## Target maximum zone-centre phonon frequency without LO shift of YCuO2 (R-3m) reached through the strain along [0001] under uniaxial stress

For YCuO2 (R-3m), the strain along [0001] under uniaxial stress giving a maximum zone-centre phonon frequency without LO shift of 677 cm⁻¹ (within 1 cm⁻¹) is determined by a series of SevenNet-0 runs in SevenNet. No settings other than -0.5, 0, +0.5 and +1 % were considered in the runs.

A first run at -0.5 % gives 695 cm⁻¹. A value that is too high was obtained in the first run, which used the extreme setting. Only one side is therefore left, and 0 % is run next, giving 689 cm⁻¹. The target is estimated at about +1.00 % by a straight line through the last two points. A run at +1 %, the nearest available setting, gives 677 cm⁻¹. With 677 cm⁻¹ at +1 %, the target is reached, and the search is completed after three runs.